Goal of this workflow: a Fermi velocity of 3.010 ×10⁵ m/s (within 0.010 ×10⁵ m/s) for VGa (Cmcm), reached by adjusting the biaxial strain in the (001) plane. Each run is an r2SCAN+SOC calculation in the unnamed plane-wave code. Only the following settings are available for runs: -1.5, -0.75, 0, +0.75 and +1.5 %.

At 0 %, the first calculation comes out at 2.960 ×10⁵ m/s. That is too low, and one run does not tell us which way to go, so we try -1.5 % next. It gives 3.052 ×10⁵ m/s. From the last two runs, a linear estimate lands at about -0.82 %. The closest setting we have is -0.75 %. There the value is 2.986 ×10⁵ m/s. Between -1.5 % and -0.75 %, two adjacent settings, the result crosses 3.010 ×10⁵ m/s, but neither lands within the tolerance. The nearest result is 2.986 ×10⁵ m/s, from -0.75 %. Interpolating linearly between them gives an estimate of about -1.02 %.

The runs described above are collected below in the order they were made.

```
strain (%)  mean Fermi velocity (×10⁵ m/s)
0                                    2.960
-1.5                                 3.052
-0.75                                2.986
```